Which of the point defects in crystals that contain nitrogen has the wanted defect formation energy

This entry searches 11 point defects in crystals that contain nitrogen for one whose defect formation energy is −1.719 eV to within 0.200 eV. Candidates are calculated one after another with PET-OMat-S, using UPET. For each candidate the outward shift of the neighbours is already known from earlier calculations, and these values are collected in the following table.

| candidate | crystal structure | defect | mean outward shift of neighbours (Å) |
|---|---|---|---|
| SrZrN2 | R-3m | Zr-on-Sr antisite, cell of 52 atoms | −0.30 |
| TaNb2CN2 | P-6m2 | Nb vacancy, +1.5% biaxial strain in the (0001) plane, cell of 23 atoms | 0.12 |
| GaInAsN | P3m1 | Ga vacancy, cell of 35 atoms | 0.11 |
| ScAlN2 | P4/mmm | Al vacancy, cell of 63 atoms | 0.23 |
| GaIn3N4 | P-43m | Ga-on-In antisite, cell of 32 atoms | −0.16 |
| NbCrN | P4/nmm | Cr-on-Nb antisite, cell of 24 atoms | −0.07 |
| ZrHfCN | P4/mmm | N vacancy, cell of 31 atoms | 0.07 |
| TaCrMo2N4 | P3m1 | Ta-on-Cr antisite, cell of 32 atoms | 0.04 |
| InAlN2 | P3m1 | N vacancy (next to 3 Al and 1 In), cell of 35 atoms | 0.08 |
| ZrHf3C3N | Pmmm | C vacancy (next to 4 Hf and 2 Zr), cell of 31 atoms | 0.08 |
| Ta6CN2 | P312 | N vacancy (site 1 of 2), cell of 26 atoms | 0.00 |

Among point defects in crystals that contain nitrogen, a larger outward shift of the neighbours has generally gone together with a higher defect formation energy in earlier results, which helps to decide which candidate to try.

Starting with the Ta-on-Cr antisite in TaCrMo2N4, the calculation gives −0.707 eV.

The value is too high, which points to a smaller outward shift of the neighbours. The next choice, the N vacancy in Ta6CN2 at 0.00 Å, yields 3.557 eV.

For the N vacancy in Ta6CN2 the result departed from the target against expectation, showing that the outward shift of the neighbours is only part of the picture. The search carries on from here. Since the result lies above the target, the next candidate should have a smaller outward shift of the neighbours. The crystal the Zr-on-Sr antisite in SrZrN2, with −0.30 Å, gives −1.626 eV.

This result lies within the tolerance, and the crystal is the one sought.